Calculations with PBE0@PBE in GPAW 26.7.0 were run to find the biaxial strain in its plane that brings the ionisation energy of GeSnSe4 (single layer) to 6.77 eV, within 0.01 eV. All calculations use structures relaxed beforehand with PBE. Runs are restricted to 0, +0.8, +1.6 and +3.2 %, and no intermediate settings can be computed.

At 0 %, the first run gives 6.69 eV. A value that is too low, from a first run at an extreme setting, leaves settings on one side only. Next in line was +1.6 %, which gave 6.83 eV.

From a linear estimate through the last two runs, the target lies at about +0.91 %. The closest setting, +0.8 %, gives 6.77 eV. The target of 6.77 eV is met within the tolerance, and no further runs are needed.